In this exercise, the density of states near the Fermi level of 11 crystals that contain tantalum is calculated candidate by candidate with PBEsol in FLEUR, until one is found at 0.30 states/eV per atom within 0.03 states/eV per atom. The geometries were not optimized anew: they had been relaxed beforehand with r2SCAN.

The table below gives the mean atomic mass of every candidate, which is known beforehand.

<table>
<tr><th>candidate</th><th>mean atomic mass (u)</th></tr>
<tr><td>Ta2Al5Pt (P4/mmm)</td><td>86.5</td></tr>
<tr><td>Ta3Nb3Ga4 (Amm2)</td><td>110.0</td></tr>
<tr><td>TaMo3N4 (P2/m)</td><td>65.6</td></tr>
<tr><td>TaAlRu2 (P4/mmm)</td><td>102.5</td></tr>
<tr><td>Ta5W3 (Cmm2)</td><td>182.0</td></tr>
<tr><td>Ta3Cr5 (P4/mmm)</td><td>100.4</td></tr>
<tr><td>TaWMo4 (Cmmm)</td><td>124.8</td></tr>
<tr><td>TaNb4N5 (Amm2)</td><td>62.3</td></tr>
<tr><td>TaWSi4 (Cmmm)</td><td>79.5</td></tr>
<tr><td>Ta7Ir (Pm-3)</td><td>182.4</td></tr>
<tr><td>Ta3Nb2C5 (C2/m)</td><td>78.9</td></tr>
</table>

Earlier results for crystals that contain tantalum show that those with a higher mean atomic mass mostly have a higher density of states near the Fermi level as well. This guides the choice of the next candidate.

1. The search starts at Ta5W3, whose calculated density of states near the Fermi level is 0.87 states/eV per atom.
2. The value lies above the target, which points to a crystal with a lower mean atomic mass. For Ta2Al5Pt, with 86.5 u, the result is 0.79 states/eV per atom.
3. The result exceeds the target. We therefore turn to TaNb4N5, whose mean atomic mass is lower at 62.3 u, and obtain 0.11 states/eV per atom.
4. Joining the last two results by a straight line, we expect the target at a mean atomic mass of roughly 69.1 u. Among the candidates left, TaMo3N4 (65.6 u) is nearest, and its result is 0.48 states/eV per atom.

Consider what the calculations have established. By the guiding rule and the values already obtained, the sought crystal ought to have a mean atomic mass lying between 62.3 u and 65.6 u. Among the candidates not yet examined, none does. The search therefore finds no crystal, and the nearest result remains 0.48 states/eV per atom for TaMo3N4.